**Which pressure gives the wanted mean nearest-neighbour distance for CaHfAl2O6 (R32)**

The task is to find the pressure at which the mean nearest-neighbour distance of CaHfAl2O6 (R32) reaches 1.927 Å, within 0.002 Å. Calculations with MACE-MPA-0 in MACE answer it. Settings are fixed in advance. They are 0, 3, 6, 9 and 12 GPa, and runs are possible at these only.

The opening run uses 12 GPa. It yields 1.914 Å. The value so far is too low. It is known that pressure usually brings the atoms closer together. The next setting is therefore 6 GPa. It gives 1.930 Å.

The target falls between the values at 6 GPa and 12 GPa. The next run goes in between, at 9 GPa. The result is 1.921 Å. The search ends without a match. The results for 6 GPa and 9 GPa bracket 1.927 Å. No setting lies between them. Neither is close enough. The best is 6 GPa, which gives 1.930 Å. A line through both results crosses the target near 7.0 GPa.